**Adjusting the pressure until Pt (fcc) has the wanted electron–phonon coupling constant**

I search for the pressure that gives Pt (fcc) an electron–phonon coupling constant of 0.477, within 0.008. The runs use PBEsol in the unnamed code. Keep in mind that the setup allows 0, 5, 10 and 20 GPa and nothing else.

The first run, at 5 GPa, gives 0.516. The value is too high. With only one run I cannot tell the direction, so I try 20 GPa next and get 0.453. A straight line through the last two results points to about 14.3 GPa. I run 10 GPa, the closest setting available, and it gives 0.491. Although 0.477 falls between the results for the neighbouring settings 10 GPa and 20 GPa, neither of them comes within the tolerance, so the search ends without a match. Of the two, 10 GPa comes closest with 0.491, and interpolating linearly between them puts the target near 13.7 GPa.